## A search among crystals of two elements for a given effective hole mass

Which of 12 crystals of two elements has an effective hole mass of 0.09 mₑ, within 0.02 mₑ? The effective hole mass is calculated for one candidate at a time with PBEsol+D3 in SIESTA. Earlier calculations provide the minimum direct gap of every candidate. The table shows them.

| candidate | structure | minimum direct gap (eV) |
|---|---|---|
| NaH | rock salt | 4.640 |
| InSe | P6_3/mmc | 0.301 |
| NaI | rock salt | 3.945 |
| CaSe | rock salt | 3.040 |
| CdS | zinc blende | 1.261 |
| MgS | P6_3mc | 3.457 |
| AlN | wurtzite | 4.324 |
| Li3Sb | Fm-3m | 2.615 |
| ZnS | zinc blende | 2.432 |
| Sb2Se3 | Pnma | 0.800 |
| SiC | zinc blende | 4.452 |
| SrO | rock salt | 3.224 |

Earlier results on crystals of two elements give a trend. Where the minimum direct gap is larger, the effective hole mass is mostly larger. The choice of candidate follows it.

1. The first calculation, for Li3Sb, gives 0.27 mₑ.
2. That is too high. The next candidate has a smaller minimum direct gap. It is CdS, at 1.261 eV, and it gives 0.30 mₑ.
3. Against the rule of thumb, CdS moved the result further from the target. The minimum direct gap alone does not settle it. The search continues. Since the value is too high, InSe is chosen next for its smaller minimum direct gap of 0.301 eV. It yields 0.10 mₑ.

This crystal meets the target of 0.09 mₑ. The search stops here.